This section determines, by PBEsol calculations in VASP, the pressure that brings the lattice parameter c of BaSrZrHfO6 (Pmmm) to 5.81 Å within 0.01 Å. Runs can be performed at 0, 2.5, 5, 7.5 and 10 GPa, and at no other setting.

The search begins at 10 GPa, where the value obtained is 5.76 Å. It is known that pressure usually shortens the lattice parameters. With the present value too low, the next run uses 7.5 GPa and gives 5.78 Å. The previous step did not go far enough, so the setting is moved on in the same direction, to 2.5 GPa. This gives 5.84 Å. The linear estimate based on the last two runs is 5.0 GPa. At 5 GPa, the nearest setting available, the result is 5.81 Å. The deviation from 5.81 Å is within the tolerance. The search is complete after four runs.